The candidates are 9 crystals of three elements, and the target is a band gap of 1.69 eV, within 0.30 eV. Calculations with SCAN in GPAW 26.7.0 treat them one at a time. Geometries come from a separate, earlier relaxation with r2SCAN.

The search can draw on the mean atomic mass, which is known for every candidate:

```
candidate          mean atomic mass (u)
YGaN2 (P3m1)                         47
HfV4C3 (P6_3/mmc)                    52
AlIn3O6 (R3)                         47
MgCdSe2 (P3m1)                       74
Cs2GeF6 (Fm-3m)                      50
In2Ni2Au (P3m1)                     109
AgSnN (P6_3mc)                       80
Al8As5P3 (Amm2)                      43
K2MgF4 (I4/mmm)                      25
```

Earlier results for crystals of three elements show that those with a higher mean atomic mass mostly have a smaller band gap, and this guides the choice of candidates.

For AgSnN, the first candidate, the result is 0.00 eV. Since the result falls short of the target, the next choice is MgCdSe2, whose mean atomic mass of 74 u is lower. It yields 1.71 eV. This crystal is the one sought, which ends the search after two runs.